## Films that contain lanthanum screened for a given surface energy

The task was to find which of 11 films that contain lanthanum had a surface energy of 1.046 J/m², within 0.030 J/m². The surface energy was calculated with PET-MAD-S 1.6 in UPET 0.3.1 for one candidate at a time.

The mean nearest-neighbour distance of each candidate was already known from earlier calculations and is listed below.

| candidate | crystal structure | film | mean nearest-neighbour distance (Å) |
|---|---|---|---|
| La2BiTe(101) | I4_1/amd | 11.6 Å | 3.1671 |
| LaCuSb2(100) | P4/nmm | 6.5 Å | 2.8494 |
| LaSi(010) | Pnma | 8.0 Å | 2.7426 |
| SrLaBi(100) | I4/mmm | 7.3 Å | 3.3879 |
| LaB12(001) | Fm-3m | 3.8 Å | 1.7323 |
| LaPt2Si2(110) | P4/nmm | 8.5 Å | 2.5605 |
| SrLa(11-20) | WC type | 11.6 Å | 3.4392 |
| LaPd2Ge2(100) | I4/mmm | 6.6 Å | 2.6097 |
| RbLaS2(11-20) | R-3m | 8.5 Å | 2.8917 |
| LaBi2(110) | Cmce | 9.2 Å | 3.1553 |
| La2Se2S(11-20) | P-6m2 | 7.0 Å | 2.7906 |

The choice of the next candidate followed earlier results for films that contain lanthanum, in which a larger mean nearest-neighbour distance was mostly accompanied by a lower surface energy. We started with RbLaS2(11-20), which gave 0.665 J/m². The result was below the target, and we moved to a smaller mean nearest-neighbour distance with LaPd2Ge2(100) (2.6097 Å), which gave 1.260 J/m². A straight line through the last two results put the target at a mean nearest-neighbour distance of about 2.7111 Å. Of the candidates left, LaSi(010) came nearest, at 2.7426 Å, and it gave 0.993 J/m². The search ended without a match. From the results so far and the rule that guided the search, the wanted crystal was expected to have a mean nearest-neighbour distance between 2.6097 Å and 2.7426 Å, but none of the untried candidates fell in that range. The closest result was that of LaSi(010), at 0.993 J/m².